### Required strain along [010] under uniaxial stress for a target volume per atom in MgZnCdHg3Te6 (P1)

This memo tracks a search on MgZnCdHg3Te6 (P1). The strain along [010] under uniaxial stress is varied until the volume per atom is 32.50 Å³ within 0.02 Å³. All runs use LDA in VASP. Runs are possible at 0, +1.2, +2.4 and +3.6 % only.

First run, at +2.4 %: 32.37 Å³.
The value so far is too low. Since stretching a crystal usually gives it more volume, the next setting is +3.6 %. It gives 32.50 Å³.
This falls within the tolerance, and the search is done.